Calculations with PBE0@PBE, performed in GPAW for one candidate at a time, are used to find which of 9 crystals of four elements has a band gap of 4.29 eV to within 0.10 eV. The geometries were taken from an earlier relaxation with PBEsol. The candidates are listed below together with their mean atomic mass, which is known beforehand.

```
candidate   structure  mean atomic mass (u)
HfZn2GeO6          R3                  47.8
CaSn2PbO6      P4/mmm                  58.1
Hf2SiSnO8        Immm                  52.6
Cs6ZnSnSe6         Cm                 104.0
CaHf2PbO6        P4mm                  70.0
Y2Tl2Te3S          Cm                 125.2
MgWH2O5           P-1                  32.2
ZrSnPb2O6        P4mm                  72.0
La2MgGeO6      P4/mmm                  47.1
```

Since earlier results for crystals of four elements show a smaller band gap mostly where the mean atomic mass is higher, the candidates are chosen with this in view.

1. Cs6ZnSnSe6 is calculated first. Its band gap is 3.21 eV.
2. The value is below the target. A lower mean atomic mass is therefore sought, and CaHf2PbO6 (70.0 u) is calculated next, giving 5.00 eV.
3. The value is above the target. A higher mean atomic mass is therefore sought, and ZrSnPb2O6 (72.0 u) is calculated next, giving 4.30 eV.

Accordingly, this is the crystal sought, and the search is concluded.